The task is to find the biaxial strain in the (010) plane at which the mean nearest-neighbour distance of ZrTiN2 (C2) reaches 2.1277 Å, to within 0.0040 Å. Calculations with PBEsol in the unnamed plane-wave code are used to answer it. Calculations can only be run at the following settings: -4.5, -3, -1.5 and 0 %.

The initial run was made at 0 % and gave 2.1445 Å.

The result stands too high, and stretching a crystal usually moves its atoms apart. On that basis -1.5 % is chosen next and gives 2.1291 Å.

That is close enough to the target, and the search stops at this point.